The question addressed here is which of 13 crystals of four elements has a longitudinal speed of sound of 2.4 km/s, within 0.2 km/s. The longitudinal speed of sound is calculated with MACE-MPA-0 in MACE, one candidate at a time.

For each candidate, the mean nearest-neighbour distance has been obtained in earlier calculations. These values are as follows.

```
candidate	structure	mean nearest-neighbour distance (Å)
KLaTi2O6	P4/mmm	2.116
Ta4Co2WMo	P4/mmm	2.724
Cs2GaAuI6	P4/mmm	3.148
ZrHf2VN4	P3m1	2.208
KHf2BiO6	Amm2	2.147
Ba2Sr2Si5Sn3	Cm	2.788
NaScZr2O6	Fm-3m	2.244
ZrHfN2O	Cm	2.136
Hf2V2WC5	R-3m	2.171
Hf4CoIr3Sb4	P-43m	2.673
MgGeSn2O6	R3	2.107
TiTa2VC2	P3m1	2.133
YSc2Cu3O6	C2/m	1.930
```

Within crystals of four elements, earlier results show a lower longitudinal speed of sound mostly accompanying a larger mean nearest-neighbour distance, which guides the selection. The first crystal calculated is ZrHfN2O, with the result 6.0 km/s. Since the value is too high, a candidate with a larger mean nearest-neighbour distance follows, namely Cs2GaAuI6 with 3.148 Å. The calculation gives 2.3 km/s. This crystal is therefore the one sought, and the search ends.